Using LDA in CP2K 2026.2, I searched for the share of P replaced by Sb at which BP (zinc blende) has a mean nearest-neighbour distance of 2.104 Å, within 0.020 Å. As for the grid, it covers 0, 25, 50, 75 and 100 % and nothing in between, since no other settings could be run.

The first run, at 50 %, gives 2.052 Å. To see which way to go from a value that is too low, a second run at 100 % is needed. It gives 2.246 Å. From a linear estimate through the last two runs, the target should be near 63 %. The closest available setting, 75 %, gives 2.093 Å. With that, the target is met within tolerance and no further runs are needed.